**On the pressure required for a prescribed Fermi velocity of W (bcc)**

The aim is to identify the pressure for which W (bcc) exhibits a Fermi velocity of 8.31 ×10⁵ m/s within 0.01 ×10⁵ m/s. The calculations employ PBEsol as implemented in PySCF. Runs could be performed exclusively at 0, 2.5, 5 and 7.5 GPa, and no intermediate settings were considered.

We begin at 0 GPa, which gives 8.25 ×10⁵ m/s.

A result that is too low at the outermost setting leaves only one direction open. The subsequent run therefore used 2.5 GPa, for which the value was 8.31 ×10⁵ m/s.

With this result inside the tolerance, the search is complete after two runs in total.